**Selection of a crystal with a required minimum direct gap from crystals that contain tin**

This entry records the search for a crystal, among 14 crystals that contain tin, with a minimum direct gap of 1.8 eV, within 0.1 eV. The minimum direct gap is calculated with HSE06@PBE in GPAW, one candidate at a time. Relaxation of the crystal structures had been carried out beforehand with PBEsol.

For all candidates, the mean atomic mass is available in advance, as shown below.

\begin{tabular}{lrr}
\hline
candidate & structure & mean atomic mass (u) \\
\hline
Sn2As2O7 & P2\_1/c & 45.4 \\
HfSiSn2O8 & I-4 & 47.7 \\
SnSiO3 & R-3 & 39.0 \\
Mg5SnO6 & Cm & 28.0 \\
Zr2GeSnO8 & Amm2 & 41.8 \\
MgSnO3 & cubic perovskite & 38.2 \\
Al2SnO5 & Cmcm & 31.6 \\
Ba3HfSn2O9 & P4/mmm & 64.8 \\
Lu2Sn2O7 & C2/m & 63.6 \\
LiAlSn2O6 & R3 & 36.7 \\
Rb8GeSnS8 & F-43m & 62.9 \\
PtSn3S8 & R-3m & 67.3 \\
SnPb3Te2Se2 & C2/m & 144.2 \\
Si2Sn & Cm & 58.3 \\
\hline
\end{tabular}

Previous results for crystals that contain tin suggest that the minimum direct gap is mostly smaller when the mean atomic mass is higher, and the candidates are chosen accordingly. The search begins with SnPb3Te2Se2, for which the calculated minimum direct gap is 0.5 eV. With the value too low, PtSn3S8 is chosen next for its lower mean atomic mass of 67.3 u. The calculation returns 1.8 eV. With this result inside the tolerance, the crystal sought has been found after two runs.